Pb5Te4S (I4/mmm): adjusting pressure to reach a chosen lattice parameter a

Using PBEsol in VASP, we look for the pressure at which the lattice parameter a of Pb5Te4S (I4/mmm) comes to 4.498 Å, with a tolerance of 0.006 Å. For this question, the available settings are 0, 1.5, 3 and 4.5 GPa, and we cannot compute any values in between.

The search starts at 3 GPa, where the result is 4.410 Å.

The current value is too low, and pressure usually shortens the lattice parameters. The next setting is therefore 0 GPa. It returns 4.495 Å. The search stops here, with two runs in total, because this value matches 4.498 Å closely enough.